The target is a density of 6.981 g/cm³ ± 0.010 g/cm³ for Fe4Si3Ge (R3). The biaxial strain in the (0001) plane is varied and each setting is evaluated with PBEsol in GPAW. Calculations are available only at the following settings: 0, +1, +2 and +3 %.

An initial run at 0 % gives 7.085 g/cm³. The current value is too high. Since stretching a crystal usually lowers its density, the next run uses +2 % and gives 6.891 g/cm³. Taking the last two results as linear gives about +1.1 % for the target. The nearest available setting is +1 %, with 6.988 g/cm³. As this is within tolerance of the target value, no further runs are needed.

The runs, in chronological order, are summarized in the following table.

| strain (%) | density (g/cm³) |
|---|---|
| 0 | 7.085 |
| 2 | 6.891 |
| 1 | 6.988 |